The question addressed is which biaxial strain in the (0001) plane gives ZrN (NiAs type) a mean nearest-neighbour distance of 2.264 Å to within 0.003 Å. The answer comes from a series of LDA calculations in CP2K. Calculations are limited to a fixed set of settings, namely -3, -1.5, 0, +1.5 and +3 %.

A first calculation at +3 % yields 2.295 Å. The value obtained so far is too high. Because stretching a crystal usually moves its atoms apart, the search moves to 0 %, which gives 2.262 Å. This result lies within the tolerance around the target of 2.264 Å, so the search stops here after two runs. The runs, when interpolated, put the setting for exactly 2.264 Å at roughly +0.18 %.